The search described here concerns the biaxial strain in the (001) plane at which the mean nearest-neighbour distance of Ba2YCu3O7 (Pmmm) attains 2.065 Å, allowing a deviation of 0.001 Å. It relies on calculations with PET-MAD-S 1.6, run in UPET. The set of permitted settings comprises -1, -0.5, 0, +0.5 and +1 % and nothing beyond these.

At 0 %, the first run produces a value of 2.072 Å.

It is known that stretching a crystal usually moves its atoms apart. As the value at this stage is too high, the search proceeds to -0.5 %, which gives 2.065 Å. This value lies within the tolerance, and the search concludes.